### Locating a desired value of shear modulus among crystals of space group Imm2 that contain oxygen

Which of 9 crystals of space group Imm2 that contain oxygen comes to a shear modulus of 153.15 GPa, within 2.00 GPa, was determined through successive MACE-MPA-0 calculations in MACE, one candidate per run. The formation energy of each candidate is known from earlier calculations and is listed in the following table.

```
candidate   formation energy (eV/atom)
Zn4CdO5                          -1.47
Sr6GeSnO2                        -1.52
MgZn4O5                          -1.81
Zn3CdSn2O8                       -1.61
AgAu3Bi4O8                       -0.87
Mg2ZnCdO4                        -1.99
NaLaRu2O6                        -1.84
TiSi2GeO8                        -2.59
MgZn6CdO8                        -1.63
```

Earlier results for crystals of space group Imm2 that contain oxygen show that those with a higher formation energy mostly have a lower shear modulus, and this trend guided the choice.

The initial candidate, MgZn4O5, has a calculated shear modulus of 42.64 GPa.

Too low a value calls for a lower formation energy, so TiSi2GeO8, with -2.59 eV/atom, follows and gives 152.49 GPa.

Its result meets the target of 153.15 GPa within the tolerance, which identifies it as the crystal sought.